Crystals that contain oxygen: selection of a candidate by density

This search examines 12 crystals that contain oxygen for a density of 5.3 g/cm³, with a tolerance of 0.1 g/cm³. Each candidate is calculated individually with PET-MAD-S 1.6+D3(BJ), using UPET. Known values of the mean atomic mass are listed for each candidate in the table below.

```
candidate   structure  mean atomic mass (u)
Ba2SnPbO6       Fm-3m                  69.7
TiO2           rutile                  26.6
AgSbO3          Fd-3m                  55.5
MgZnO2             Cm                  30.4
Ti2SnPbO6        I4mm                  51.8
LiGaSiO4         C2/m                  24.1
Ba2ZnWO6        Fm-3m                  62.0
LaYScAlO6          R3                  39.6
LiAlO2           R-3m                  16.5
Sr3WO6            R-3                  54.3
NaLiTaNbO6         R3                  40.0
SrZrO3            R3m                  45.4
```

For crystals that contain oxygen, earlier results indicate that the density is mostly higher where the mean atomic mass is higher. This trend is used to choose the next candidate. The first calculation, for LiGaSiO4, gives 4.3 g/cm³. As the result falls short of the target, the next candidate should have a higher mean atomic mass. NaLiTaNbO6, at 40.0 u, is chosen and yields 5.9 g/cm³. A linear estimate from the two latest results gives a mean atomic mass of approximately 34.0 u. Of the candidates not yet calculated, MgZnO2 lies nearest at 30.4 u, and it yields 4.3 g/cm³. A linear estimate from the last two results places the target near a mean atomic mass of 36.4 u. The nearest remaining candidate is LaYScAlO6, with 39.6 u, which yields 5.3 g/cm³. This result matches the target within the tolerance, so the crystal is the one being looked for. The search required four runs.